The question here is which biaxial strain in the (0001) plane gives NbWTeS3 (P3m1) a strain normal to the plane of 0.47 %, within 0.05 %. We calculate the strain normal to the plane with PBE+D3(BJ), using GPAW 26.7.0. For this question, the available settings are -1.6, -0.8, +0.8 and +1.6 %, and we cannot compute any values in between.

We start at +0.8 % and obtain −0.23 %. So far the result is too low. We know that a crystal that is stretched in a plane usually gets thinner across it. This points to −0.8 %, which yields 0.23 %. A straight line through the last two runs reaches the target at about −1.63 %. The nearest available setting is −1.6 %, which gives 0.45 %. Since the value is within the tolerance, the search ends.